A search through crystals that contain zirconium for a specific formation energy

We have 11 crystals that contain zirconium and want the one whose formation energy is -1.756 eV/atom, give or take 0.100 eV/atom. Each candidate is calculated separately with r2SCAN in the unnamed plane-wave code. Here are the mean nearest-neighbour distances of the candidates, taken from calculations done before:

```
candidate    structure  mean nearest-neighbour distance (Å)
ScZrAg6          P-6m2                                2.933
ZrW2MoN2          Amm2                                2.058
ZrHf3Ti2N6        C2/m                                2.201
MgZr2Ti         P4/mmm                                3.014
Zr3Ag3Hg2         Pmm2                                2.911
BaLaZr2O6        Fm-3m                                2.263
Zr3Al3NiCu2      P-62m                                2.571
ZrHf2CN2          P3m1                                2.259
ZrHfCd2O6       P4/mmm                                2.207
ZrMoN2            P312                                2.222
Zr3VO8           Pm-3m                                2.138
```

For crystals that contain zirconium, previous results suggest that the mean nearest-neighbour distance and the formation energy tend to rise together. So a candidate with a larger mean nearest-neighbour distance is likely to have a higher formation energy as well.

1. For MgZr2Ti, the first one tried, the formation energy is -0.004 eV/atom.
2. Too high. A smaller mean nearest-neighbour distance should help, so Zr3Al3NiCu2 is next, with a mean nearest-neighbour distance of 2.571 Å, and it gives -0.577 eV/atom.
3. To bring the value down, the next candidate needs a smaller mean nearest-neighbour distance. That is ZrHf2CN2, with 2.259 Å, which gives -1.686 eV/atom.

So this crystal is the one, found after three runs.